### Finding a crystal with a wanted shear modulus among crystals that contain strontium

We are looking for a crystal among 9 crystals that contain strontium whose shear modulus is 94 GPa, to within 3 GPa. Each candidate is calculated with SevenNet-0 in SevenNet 0.13.0, one after the other.

For each candidate, the formation energy is known from previous calculations, as listed below.

```
candidate    structure  formation energy (eV/atom)
SrCaCdPt2         Imm2                       −0.78
Sr4IrRuO8         C2/m                       −2.04
BaSrHfTiO6        Pmmm                       −3.27
SrHf2PbO6       P4/mmm                       −2.99
BaSrHf2O6         Cmmm                       −3.41
SrVBi2          I4/mmm                       −0.24
Sr2TiN2F2       I4/mmm                       −2.22
BaSr3In4O10         P1                       −2.13
BaSrZr2O6        Fm-3m                       −3.24
```

For crystals that contain strontium, previous results suggest that the formation energy and the shear modulus tend to move in opposite directions: a higher formation energy mostly means a lower shear modulus. The search makes use of this.

We started with BaSr3In4O10, which gives 41 GPa. The result is below the target, which points to a crystal with a lower formation energy. Next is BaSrHf2O6 (−3.41 eV/atom), giving 94 GPa. That matches the target of 94 GPa within the tolerance, and the search ends after two runs.